Candidates are taken from 12 crystals of space group Cm and calculated one by one with SevenNet 0.13.0 at the SevenNet-0 level, until one has a maximum zone-centre phonon frequency without LO shift within 30.00 cm⁻¹ of 242.79 cm⁻¹.

Known values of mean atomic mass for all candidates:

```
candidate,mean atomic mass (u)
TiSiN2O,23.99
Be3HgS4,44.48
AlIn4BiP4,81.91
SiGe8Sn,72.78
Y2Sc3InN6,42.63
NiCu2Ir,94.50
Ga4InSb4P,91.17
Al4As3P,45.46
Cd3Hg3Se2S4,102.10
Al6PN5,21.91
Sc3FeBC3,29.69
Cd7HgSe8,101.20
```

Earlier results for crystals of space group Cm show that those with a higher mean atomic mass mostly have a lower maximum zone-centre phonon frequency without LO shift. This guides the choice of candidates. AlIn4BiP4 is calculated first. Result: 396.92 cm⁻¹. The value is too high. Cd3Hg3Se2S4, whose mean atomic mass is higher at 102.10 u, is calculated next and gives 262.74 cm⁻¹. This crystal fits the search, which ends after two runs.